Here the question is which crystal among 15 point defects in crystals that contain aluminium reaches a substitution energy of 4.227 eV, within 0.200 eV. We calculate the substitution energy candidate by candidate with HSE06 in the unnamed plane-wave code. The table below lists the distance to the site's neighbours of every candidate, taken from earlier calculations.

```
candidate   crystal structure                      defect  mean distance to neighbours (Å)
TiTaAl2                P4/mmm  Zn-doped, cell of 32 atoms                           2.8505
AlCo                CsCl type  Pb-doped, cell of 32 atoms                           2.5255
NbAlRu2               Heusler  Ga-doped, cell of 32 atoms                           2.6648
TaAl5Rh4               P4/mmm  Ge-doped, cell of 40 atoms                           2.5499
Ba3Al3Ga2            P6_3/mmc  In-doped, cell of 32 atoms                           2.8590
TiAl3              Cu3Au type  Zr-doped, cell of 32 atoms                           2.8503
Ti2AlN               P6_3/mmc  Se-doped, cell of 32 atoms                           2.3075
AlPt                    P2_13  Ga-doped, cell of 32 atoms                           2.7351
AlCu3Pt4               I4/mmm  Au-doped, cell of 32 atoms                           2.7241
NbAl3                  I4/mmm  Hg-doped, cell of 36 atoms                           2.8580
Al6InSb7                  R3m  Ga-doped, cell of 56 atoms                           2.6481
Al3Cu2                  P-3m1  Ge-doped, cell of 30 atoms                           2.5501
Al2CuAgTe4                I-4  Bi-doped, cell of 32 atoms                           2.7397
TiAl2                I4_1/amd  Ge-doped, cell of 24 atoms                           2.8282
ZnAlNO                 Pca2_1  As-doped, cell of 32 atoms                           2.2939
```

We can guide the search with a trend seen in earlier results for point defects in crystals that contain aluminium: where the distance to the site's neighbours is larger, the substitution energy is mostly lower. We start with Se-doped Ti2AlN, whose substitution energy comes out as 5.044 eV. Since we are above the target, the next candidate should have a larger distance to the site's neighbours. We choose Ge-doped TaAl5Rh4, whose distance to the site's neighbours is 2.5499 Å, and get 1.928 eV. Too low. A crystal with a smaller distance to the site's neighbours should bring us closer, so we try Pb-doped AlCo with 2.5255 Å, which gives 4.469 eV. We were looking for a crystal that meets the target of 4.227 eV, and three runs have not produced one. Following the rule that guided the search and taking the results so far into account, such a crystal would need a distance to the site's neighbours somewhere between 2.5255 Å and 2.5499 Å. None of the candidates still untried lies in that range, so the search closes here, with the 4.469 eV of Pb-doped AlCo as the closest result.